The goal is to find, among 10 crystals of space group R3m that contain nitrogen, one with an electronic permittivity of 7.421 to within 0.200. We compute the electronic permittivity candidate by candidate, using PBEsol in the unnamed plane-wave code. The table below lists the minimum direct gap of each candidate, known from earlier calculations.

| candidate | minimum direct gap (eV) |
|---|---|
| Y2ScInN4 | 1.4 |
| AuCSN | 1.4 |
| Al4GaN5 | 3.1 |
| AgCSN | 2.5 |
| HfSi2N4 | 2.3 |
| Sc3GaInN5 | 1.7 |
| YSc2In2N5 | 1.7 |
| Sc2AlIn2N5 | 2.2 |
| SiGe4SnN8 | 1.5 |
| CuCSN | 2.4 |

Because earlier results for crystals of space group R3m that contain nitrogen show a larger minimum direct gap mostly paired with a lower electronic permittivity, the minimum direct gap guides which candidate to try.

We start with CuCSN, whose electronic permittivity comes out as 5.052.

Below the target. Next is Sc3GaInN5, whose minimum direct gap is smaller at 1.7 eV, giving 9.405.

If the change between the last two results were linear, the target would sit at a minimum direct gap of about 2.0 eV. Among those left, Sc2AlIn2N5 is closest at 2.2 eV. It gives 8.580.

That is too high, so a crystal with a larger minimum direct gap comes next: HfSi2N4, with a minimum direct gap of 2.3 eV. It gives 7.337.

So this is the crystal we were looking for.